Selecting a crystal from the crystals with the zinc-blende structure by its Young's modulus

Calculations with VASP at the AM05 level were carried out candidate by candidate to find which of 10 crystals with the zinc-blende structure has a Young's modulus of 127 GPa within 7 GPa.

The mean nearest-neighbour distance of each candidate is known from earlier calculations and is listed in the following table.

```
candidate  mean nearest-neighbour distance (Å)
CdTe                                     2.824
CuSe                                     2.345
BeSe                                     2.227
HgSe                                     2.671
CdS                                      2.535
CdSe                                     2.647
HgTe                                     2.834
GeSn                                     2.659
BAs                                      2.068
SnC                                      2.179
```

The choice among the candidates is guided by earlier results for crystals with the zinc-blende structure, in which a larger mean nearest-neighbour distance mostly came with a lower Young's modulus.

We began with CdTe, whose Young's modulus comes out as 39 GPa. With the result below the target, we turned to CdSe, whose mean nearest-neighbour distance of 2.647 Å is smaller, and found 44 GPa. Since the result falls short of the target, we moved to a smaller mean nearest-neighbour distance and calculated CuSe (2.345 Å), obtaining 31 GPa. The value for CuSe departs further from the target, against the expected trend, so the mean nearest-neighbour distance is evidently not the only factor. Being too low, this led us to a candidate with a smaller mean nearest-neighbour distance, namely BAs (2.068 Å), for which the calculation gives 296 GPa. On a linear estimate from the two most recent results, the target corresponds to a mean nearest-neighbour distance near 2.245 Å. The closest remaining candidate is BeSe, at 2.227 Å. Its result is 131 GPa. This matches the target of 127 GPa within the tolerance, so this crystal is the one in question.